**Finding a target density among crystals that contain germanium**

The task was to find a crystal with a density of 5.44 g/cm³, within 0.10 g/cm³, among 13 crystals that contain germanium. Calculations used PET-OMAD-S in UPET, one crystal after another. The table below lists the known mean atomic mass of each candidate.

| candidate | mean atomic mass (u) |
|---|---|
| GeTe (NiAs type) | 100 |
| GeSn4C (P3m1) | 93 |
| Ge3SnTe4 (Cm) | 106 |
| SiGe4Pb3 (P-43m) | 118 |
| W2MoSi4Ge2 (Imm2) | 80 |
| Si4Ge2C (Cm) | 39 |
| MgCu2GeSe4 (I-4) | 67 |
| Ge7C (Pmn2_1) | 65 |
| SiGeSn2Te8 (Pmmm) | 113 |
| LiAlGe (half-Heusler) | 36 |
| MgScGe (P6_3/mmc) | 47 |
| HfTi3Si2Ge2 (Pmm2) | 65 |
| Si2Ge2PbC (P3m1) | 70 |

We relied on a trend seen in crystals that contain germanium. Where the mean atomic mass was higher, the density was mostly higher too. The next candidate was picked on that basis.

A first calculation on Si2Ge2PbC gave a density of 6.40 g/cm³. That was too high. So a crystal with a lower mean atomic mass came next: MgScGe, with 47 u. It gave 4.24 g/cm³. This was too low. We picked Ge7C, with a higher mean atomic mass of 65 u. The result was 5.48 g/cm³. This was the one. It met the target of 5.44 g/cm³, and the search ended after three runs.